### Screening crystals that contain selenium for a given density

Using PET-OMAD-S in UPET 0.3.1, we calculate the density of 16 crystals that contain selenium one by one until a value of 6.036 g/cm³, within 0.100 g/cm³, is found.

The table below gives the known mean atomic mass for every candidate.

```json
[
  {"candidate": "Pb4Te3Se", "structure": "C2/m", "mean atomic mass (u)": 161.3},
  {"candidate": "InTlSeS", "structure": "P4/mmm", "mean atomic mass (u)": 107.6},
  {"candidate": "La4PSe3", "structure": "Pm-3m", "mean atomic mass (u)": 102.9},
  {"candidate": "ZnCd2HgSe4", "structure": "P-4m2", "mean atomic mass (u)": 100.8},
  {"candidate": "Sc2Se3", "structure": "Pnma", "mean atomic mass (u)": 65.4},
  {"candidate": "Zn4PbSe2S3", "structure": "I4mm", "mean atomic mass (u)": 72.3},
  {"candidate": "Cd4Te3Se", "structure": "P-4m2", "mean atomic mass (u)": 113.9},
  {"candidate": "Cd3SeS2", "structure": "Imm2", "mean atomic mass (u)": 80.1},
  {"candidate": "MgSiSe3", "structure": "R-3", "mean atomic mass (u)": 57.9},
  {"candidate": "Mg2ZnHgTe3Se", "structure": "Pm", "mean atomic mass (u)": 97.0},
  {"candidate": "ZnCd4HgTe4Se2", "structure": "P3m1", "mean atomic mass (u)": 115.3},
  {"candidate": "Pb3TeSe2", "structure": "C2/c", "mean atomic mass (u)": 151.2},
  {"candidate": "InMo3Se3", "structure": "P6_3/m", "mean atomic mass (u)": 91.4},
  {"candidate": "MgSe", "structure": "wurtzite", "mean atomic mass (u)": 51.6},
  {"candidate": "Cd10Te8SeS", "structure": "Pm", "mean atomic mass (u)": 112.8},
  {"candidate": "SrPb3Se2S2", "structure": "R-3m", "mean atomic mass (u)": 116.4}
]
```

Earlier results for crystals that contain selenium show that those with a higher mean atomic mass mostly have a higher density. This guides the choice of candidates.

1. Cd10Te8SeS is calculated first and gives a density of 5.748 g/cm³.
2. Being below the target, the result calls for a higher mean atomic mass. The next candidate, SrPb3Se2S2 at 116.4 u, gives 7.037 g/cm³.
3. To lower the result, we select Cd4Te3Se, with a lower mean atomic mass of 113.9 u. Its value is 5.796 g/cm³.
4. This is below the target, so a crystal with a higher mean atomic mass is next: ZnCd4HgTe4Se2, with 115.3 u. It gives 6.133 g/cm³.

With a result matching 6.036 g/cm³, this crystal is the one sought, identified after four runs.